The question was at which biaxial strain in the (001) plane the volume per atom of Sr3Ru2Br2O5 (I4/mmm) would be 16.864 Å³, with a tolerance of 0.010 Å³. It was answered by runs with PBEsol in VASP. The available settings were limited to -3, -1.5, 0, +1.5 and +3 %, and no runs were made at other values.

A first calculation at 0 % yielded 16.759 Å³.

Because the value was too low and the direction of change was not yet known, -1.5 % was tried next, with a result of 16.859 Å³. The result lay within the tolerance around the target of 16.864 Å³, so no further run was made.